# Screening crystals that contain oxygen by their band gap

We want a crystal with a band gap of 5.91 eV, give or take 0.20 eV, from a set of 14 crystals that contain oxygen. Each candidate gets its own GLLB-SC calculation in GPAW. The structures come from an earlier relaxation with PBE. Already known for all candidates is the mean atomic mass, listed below.

| candidate | mean atomic mass (u) |
|---|---|
| Cs2Al2SO3 (R-3m) | 50 |
| SiGe3O8 (C2) | 31 |
| ScGaO3 (Cm) | 33 |
| SnO2 (rutile) | 50 |
| SrTi2PbO6 (P4mm) | 49 |
| Sc2Si2O7 (C2/m) | 23 |
| YScAl2O6 (P-3m1) | 28 |
| GeO2 (P3_121) | 35 |
| HfSiGe2N4O2 (P1) | 44 |
| Ta3VO10 (Pm) | 54 |
| HfSnO4 (Cmmm) | 60 |
| Zr3HfO8 (Pmm2) | 48 |
| K2TaNbO6 (Pmm2) | 45 |
| MgZn5O6 (P-4m2) | 37 |

For crystals that contain oxygen, the mean atomic mass and the band gap have mostly moved in opposite directions in earlier results. So we pick candidates with that in mind.

1. Candidate one is SiGe3O8, which gives 6.57 eV.
2. Since the result is too high, we turn to GeO2, which has a higher mean atomic mass (35 u). It gives 5.99 eV.

This is the one. No further candidates are needed.